Which of 12 crystals of space group Pmm2 has a maximum zone-centre phonon frequency without LO shift of 232.73 cm⁻¹, within 20.00 cm⁻¹? We calculate the maximum zone-centre phonon frequency without LO shift one candidate at a time with PET-OMat-S in UPET. Each candidate's mean nearest-neighbour distance, taken from earlier calculations, is listed in the table.

| candidate | mean nearest-neighbour distance (Å) |
|---|---|
| NiAg5Sn2 | 2.826 |
| NiCu5Sn2 | 2.609 |
| AlBAsN | 1.824 |
| Mn3NiPdPt | 2.635 |
| TiCo3Ni3W | 2.512 |
| TaGaCd2P4 | 2.423 |
| TaMoCN | 2.213 |
| TiRuBi2O6 | 2.021 |
| ZnSiSbP | 2.420 |
| Mg3Al2Pd3 | 2.741 |
| Pt2SiGe | 2.534 |
| TiTaMo2Si4 | 2.566 |

Earlier results for crystals of space group Pmm2 show that a larger mean nearest-neighbour distance mostly goes with a lower maximum zone-centre phonon frequency without LO shift, which guides the choice. First, ZnSiSbP is calculated: 389.47 cm⁻¹. This is too high, so a crystal with a larger mean nearest-neighbour distance follows: Mn3NiPdPt (2.635 Å), giving 250.08 cm⁻¹. With this result, the crystal matching 232.73 cm⁻¹ is found.